Finding a suitable energy above the bulk among sheets that contain tellurium

Using r2SCAN+rVV10 in VASP 6.6.1, we calculate the energy above the bulk of 14 sheets that contain tellurium one at a time until one reaches 0.27 J/m², within 0.01 J/m². Each candidate's mean nearest-neighbour distance is known from earlier calculations. These values are shown below.

```
candidate            form  mean nearest-neighbour distance (Å)
ScGeBiTe4    single layer                                2.954
SnSb2Te4     single layer                                3.056
Ti2Te2C          3 layers                                2.380
ZrHfTe2S2        2 layers                                2.653
MoTeSe           3 layers                                2.602
SnSb2Te2Se2  single layer                                2.900
BiTeI            3 layers                                3.118
InGeSbTe4        2 layers                                2.947
ZrMoTe2Se2   single layer                                2.664
GeSb2Te3Se   single layer                                2.893
GeBi2Te4         2 layers                                3.027
PtTe             2 layers                                2.603
BiTeCl           3 layers                                2.968
ScBiTe2S     single layer                                2.890
```

Among sheets that contain tellurium, a larger mean nearest-neighbour distance has mostly gone together with a lower energy above the bulk in earlier results, and the search makes use of this. For GeBi2Te4, the first candidate, the calculated energy above the bulk is 0.30 J/m². Being above the target, this result leads us to BiTeI, which has a larger mean nearest-neighbour distance of 3.118 Å. The calculation returns 0.26 J/m². That crystal meets the target within the tolerance, so the search concludes here, having taken two runs.